Calculations with PBE, carried out in the unnamed plane-wave code for one candidate after another, are used to find which of 9 crystals of the WC type has a net spin moment per atom of 1.238 μB within 0.100 μB. As a starting point, the mean nearest-neighbour distance of each candidate is taken from earlier calculations and shown in the table.

```
candidate  mean nearest-neighbour distance (Å)
CoCu                                     2.499
CoW                                      2.633
HfMn                                     2.860
TiAu                                     2.852
DyEr                                     3.615
ErY                                      3.579
CoRh                                     2.602
CaEu                                     3.885
ErLu                                     3.499
```

Earlier results for crystals of the WC type show that those with a larger mean nearest-neighbour distance mostly have a larger net spin moment per atom. This trend guides the choice of candidates.

1. For DyEr, the first candidate, the calculation gives 3.795 μB.
2. Above the target as it is, this result calls for a crystal with a smaller mean nearest-neighbour distance. The choice falls on CoRh, with 2.602 Å, which gives 1.252 μB.

With this result inside the tolerance, the search among the crystals stops here.